We have 8 crystals of space group R3, and we want to find one with a minimum direct gap of 4.059 eV, within 0.070 eV. The minimum direct gap is calculated with PBEsol in GPAW, one candidate at a time. The atomic positions and cell shapes come from an earlier relaxation with LDA.

The table below lists the mean atomic mass of each candidate, which is already known:

| candidate | mean atomic mass (u) |
|---|---|
| Al2GaInO6 | 33 |
| Al2GaInSe6 | 71 |
| SnPbBi2O6 | 84 |
| ScAl5N6 | 22 |
| Mg2HfGeO6 | 40 |
| ScGaIn2O6 | 44 |
| Mg2TiGeO6 | 27 |
| La2SnPbO6 | 70 |

Earlier results for crystals of space group R3 show that those with a higher mean atomic mass mostly have a smaller minimum direct gap. We can use this to guide our choice among the candidates. First we take ScGaIn2O6, for which the minimum direct gap is 2.683 eV. Too low. So the next pick has a lower mean atomic mass. Mg2TiGeO6, with 27 u, gives 3.440 eV. Since the value is too low, a crystal with a lower mean atomic mass is chosen next. This is ScAl5N6, with 22 u, and it gives 4.031 eV. This lies close enough to 4.059 eV, so the search ends with this crystal after three runs.